### Selecting one of the silicon-doped crystals that contain phosphorus by its maximum gap near the Fermi level

The search covers 10 silicon-doped crystals that contain phosphorus. The goal is a maximum gap near the Fermi level within 0.03 eV of 0.48 eV, computed with LDA in CP2K for one candidate after another.

The change in volume per atom of every candidate is known from earlier calculations and listed below.

```
candidate    crystal structure                      defect  change in volume (%)
Ga7As2P5                   R3m  Si-doped, cell of 42 atoms                 0.305
AlGaInP3                  P3m1  Si-doped, cell of 36 atoms                -0.302
Al4Sb2AsP                  R3m  Si-doped, cell of 32 atoms                 0.416
Al2Ga3As2P3                R3m  Si-doped, cell of 30 atoms                -0.264
AlIn3As2P2                Pmm2  Si-doped, cell of 32 atoms                 0.409
P3N5                      Imm2  Si-doped, cell of 32 atoms                 0.637
Al2GaBP4                  Pmm2  Si-doped, cell of 32 atoms                 2.302
AlGa4P5                    R3m  Si-doped, cell of 30 atoms                 0.693
Al3BAs2P2                 P3m1  Si-doped, cell of 32 atoms                 2.598
Al2BAsP2                 I-4m2  Si-doped, cell of 30 atoms                 2.536
```

Among silicon-doped crystals that contain phosphorus, a larger change in volume per atom has mostly gone with a smaller maximum gap near the Fermi level in earlier results, and the search uses this.

The first candidate is Si-doped Al2Ga3As2P3, with a maximum gap near the Fermi level of 1.25 eV. The value is too high. Moving to a larger change in volume per atom, we take Si-doped AlGa4P5, whose change in volume per atom is 0.693 %, and obtain 1.21 eV. The result lies above the target. A crystal with a larger change in volume per atom comes next, Si-doped Al2GaBP4 (2.302 %), and gives 0.64 eV. To bring the value down, the next choice has a larger change in volume per atom: Si-doped Al3BAs2P2, with 2.598 %, giving 0.27 eV. A linear estimate from the last two results places the target near a change in volume per atom of 2.430 %. The closest candidate left is Si-doped Al2BAsP2, at 2.536 %, which yields 0.51 eV. This crystal is the one that was looked for, so the search ends after five runs.